Using PET-MAD-S 1.6 in UPET, we work through 11 crystals of space group C2/m that contain nitrogen, one at a time, in search of a Young's modulus of 299.2 GPa within 4.0 GPa.

For each candidate, the volume per atom is already known from earlier calculations:

```
candidate    volume per atom (Å³)
Zr2TiN3                     11.31
Sc4AlN5                     10.70
Mg2TaN3                     10.40
YSc4AlIn2N8                 11.74
Zr2Hf3N5                    11.85
YSc2AlN4                    11.53
ScInN2                      11.94
Sc3In2N5                    11.82
Sc4InN5                     11.56
Sc4GaN5                     10.95
NbMo3N4                     10.22
```

Earlier results for crystals of space group C2/m that contain nitrogen show that those with a larger volume per atom mostly have a lower Young's modulus. This guides the choice of candidates.

Our first calculation, for YSc2AlN4, gives a Young's modulus of 324.6 GPa.

This is too high, so we turn to a crystal with a larger volume per atom: ScInN2, with 11.94 Å³, which gives 295.4 GPa.

With this value within the tolerance, the search has found its crystal after two runs.